Among 15 crystals of space group P4/mmm, we seek one whose maximum zone-centre phonon frequency without LO shift is 306.94 cm⁻¹, to within 20.00 cm⁻¹. Each candidate is calculated in turn with LDA, using CP2K.

The volume per atom of each candidate is known from earlier calculations and is listed in the following table.

| candidate | volume per atom (Å³) |
|---|---|
| Ge2SeS | 19.820 |
| Pb2SeS | 25.820 |
| TiAl | 15.194 |
| Zn2TeS | 19.089 |
| GaInSe2 | 21.945 |
| Hg2TeS | 23.571 |
| GaSb | 22.892 |
| YInN2 | 13.268 |
| ScGaN2 | 10.218 |
| CdHgTeSe | 24.475 |
| SnPb3Te3Se | 30.421 |
| YAlN2 | 11.663 |
| Al2CoNi | 11.057 |
| GeSnS2 | 20.905 |
| RbZn4As3 | 21.003 |

Since earlier results for crystals of space group P4/mmm show that a larger volume per atom mostly accompanies a lower maximum zone-centre phonon frequency without LO shift, we let the volume per atom guide the choice. We begin with ScGaN2, for which the calculation gives 568.20 cm⁻¹. This is too high, so a crystal with a larger volume per atom is taken next: Ge2SeS, with a volume per atom of 19.820 Å³. It gives 136.47 cm⁻¹. Joining the last two results by a straight line, we expect the target at a volume per atom of roughly 16.029 Å³. Among the candidates left, TiAl (15.194 Å³) is nearest, and its result is 318.35 cm⁻¹. This meets the requirement, and the search is complete after three runs.